Tuning the mean nearest-neighbour distance of TiN (rock salt) by biaxial strain in the (110) plane

This section locates, by PBE calculations in VASP, the biaxial strain in the (110) plane for which the mean nearest-neighbour distance of TiN (rock salt) equals 2.092 Å within 0.002 Å. Calculations are available only at -1.5, -0.75, 0, +0.75 and +1.5 %.

Starting at 0 %, we obtain 2.125 Å. The value so far is too high. Since stretching a crystal usually moves its atoms apart, the next run used -0.75 %, which gave 2.109 Å.

A straight line through the two most recent points meets the target near -1.55 %. The run at -1.5 %, the nearest possible setting, yields 2.093 Å. The target of 2.092 Å is thus met within the tolerance, and the search stops here.